# Progress on adjusting number of layers to bring the work function of NbSe2 (P6_3/mmc) to a target value

Using SCAN in GPAW, we search for the number of layers that brings the work function of NbSe2 (P6_3/mmc) to 5.711 eV, accepting any result within 0.003 eV. The crystal structures were relaxed beforehand with PBE+D3(BJ), a different method from the one used for these values. We can run the calculation at 1, 2, 3 and 4 layers, but not at settings between these values.

The search begins at 3 layers, with a result of 5.704 eV. The result falls short of the target, but one run alone cannot show which way to move. We therefore ran 1 layer, which gives 5.622 eV. The direction was wrong. On the other side, at 4 layers, the result is 5.711 eV. This result is inside the tolerance, so the search is complete.